**A target transverse speed of sound among crystals that contain phosphorus**

The task is to find, among 17 crystals that contain phosphorus, a crystal whose transverse speed of sound is 2.786 km/s to within 0.070 km/s. I run SevenNet-0 calculations in SevenNet 0.13.0 for one candidate after another. The following table lists the volume per atom for every candidate, as known from earlier calculations.

```
candidate       structure  volume per atom (Å³)
Ga2AsP              P-4m2                22.142
Ta2NbP3              Amm2                16.022
InP              wurtzite                26.352
Sr5Sb2PO12            P-1                13.822
Hf2PC                 R3m                19.315
Al10GaInP6N6           P1                15.483
Li3LaSbP             P3m1                20.648
Al12Sb2AsP9            Cm                22.163
Ga5AsP4             I-4m2                21.336
In5AsP4              Imm2                26.908
GaP           zinc blende                20.882
Mo4BP2C             P-3m1                12.862
Y3InP2N2           P4/mmm                19.219
Ga3InSb2AsP            Cm                27.376
Al4AsP3             Pm-3m                16.918
Al4In4P7N              Cm                22.044
In2BAs2P            I-4m2                22.077
```

Earlier results on crystals that contain phosphorus link a larger volume per atom to a lower transverse speed of sound in most cases, and I rely on that when picking candidates.

First I calculate Ga5AsP4, which gives 2.594 km/s. To bring the value up, I go to a crystal with a smaller volume per atom: Hf2PC (19.315 Å³). It gives 1.631 km/s. The rule of thumb fails for Hf2PC: its result lies further from the target. So the volume per atom is only part of the picture, and I keep searching. Since the value is too low, I choose a crystal with a smaller volume per atom, namely Mo4BP2C at 12.862 Å³. Its result is 2.829 km/s. So this is the crystal the search was after, and I stop here.